At which pressure does the volume per atom of Ti3VSi4 (Pm) come to 13.6 Å³, within 0.1 Å³? The question was answered with PET-OMat-S calculations carried out in UPET. Runs are available at 0, 5, 10, 15 and 20 GPa and at no other settings, which means the setting in question can only be one of these.

Starting at 0 GPa, the calculation gives 14.5 Å³.

It is known that pressure lowers the volume per atom. With the current value too high, this pointed the search toward 5 GPa, and the run there gave 14.0 Å³.

From a straight line through the last two runs, the target should be reached at about 9.0 GPa. The next run is therefore made at 10 GPa, the nearest setting available, and gives 13.6 Å³.

That is close enough to 13.6 Å³ to fall within the tolerance, and no further runs were needed.